The task is to find the biaxial strain in the (001) plane that brings the density of Zr3Ag (Cu3Au type) to 7.347 g/cm³ within 0.004 g/cm³. I use revPBE in GPAW for each run. Only the following settings can be computed: -1.5, -1, -0.5 and 0 %.

A first run at 0 % yields 7.293 g/cm³. With the value too low, I use the fact that stretching a crystal usually lowers its density and pick -1 % next. This gives 7.348 g/cm³. This satisfies the tolerance, so no further run is needed. Interpolating between the runs, I would expect exactly 7.347 g/cm³ at about -0.982 %.